For InP (zinc blende), the shear strain between [110] and [001] is sought at which the phonon-limited hole mobility at 300 K equals 244 cm²/(V s) within 10 cm²/(V s). All runs use r2SCAN in VASP. For the mobility, the bands were fitted to HSE06 in VASP, and the electron–phonon couplings come from a GGA in Quantum ESPRESSO. Calculations are available only at the following settings: 0, +1.2, +2.4 and +3.6 %.

At 0 %, the starting point, the result is 165 cm²/(V s). Too low a value at the very first setting, which lies at one end of the range, leaves settings on one side only. Of these, +1.2 % is tried next and gives 210 cm²/(V s). On a straight line through the previous two results the target falls at about +2.1 %. Running at +2.4 %, the nearest setting, gives 267 cm²/(V s). The target of 244 cm²/(V s) lies between the results for the neighbouring settings +1.2 % and +2.4 %, but neither result is within the tolerance. The closest is +2.4 %, with 267 cm²/(V s). A straight line between the two results reaches the target at about +1.9 %.